**Finding a crystal with a set net spin moment per atom among films that contain chromium**

Goal: find among 11 films that contain chromium a crystal whose net spin moment per atom is 1.29 μB, within 0.03 μB. Each candidate was calculated separately with PBEsol in Quantum ESPRESSO.

The table below lists the mean nearest-neighbour distance of each candidate, taken from earlier calculations.

\begin{tabular}{lrrr}
\hline
candidate & crystal structure & film & mean nearest-neighbour distance (Å) \\
\hline
ZrCrN2(110) & P4/mmm & 6.6 Å & 2.1293 \\
Cr3S4(001) & C2/m & 10.4 Å & 2.2738 \\
YCrO3(100) & Pnma & 8.3 Å & 1.9757 \\
TiCrN2(110) & P4/mmm & 8.3 Å & 2.0158 \\
CrSn2(0001) & P6\_422 & 5.0 Å & 2.8164 \\
VCrO4(110) & Cmcm & 4.6 Å & 1.8063 \\
CrPdSiSb(10-10) & – & 7 Å, Si at the surface & 2.5154 \\
TiCrSb2(11-20) & P-3m1 & 8.1 Å & 2.6800 \\
NaCrSe2(11-20) & R-3m & 5.6 Å & 2.5594 \\
CrPdSb2(10-10) & P-3m1 & 14.1 Å & 2.6966 \\
Mn2CrSe3(100) & Immm & 7.4 Å & 2.5320 \\
\hline
\end{tabular}

We used a trend from earlier results for films that contain chromium: those with a larger mean nearest-neighbour distance mostly have a larger net spin moment per atom.

We started with CrPdSb2(10-10), which gave 0.76 μB. The result fell short of the target, so we went to CrSn2(0001), whose mean nearest-neighbour distance of 2.8164 Å is larger. It gave 1.30 μB. So this was the crystal in question, found after two runs.